For VSnS4 (Cmmm), the pressure that brings the lattice parameter c to 3.7266 Å within 0.0008 Å was sought through calculations with PBEsol in GPAW. No settings other than 0, 0.5, 1, 1.5 and 2 GPa can be used in the calculations.

At 0.5 GPa, the first calculation yielded 3.7310 Å.

The result up to this point was too high. This, together with the fact that pressure usually shortens the lattice parameters, led to 1.5 GPa being calculated next, and 3.7231 Å was obtained.

By a linear estimate, the target is reached at about 1.06 GPa. The run at the nearest setting, 1 GPa, yielded 3.7271 Å.

With this, the target was reached to within the tolerance after three runs in total.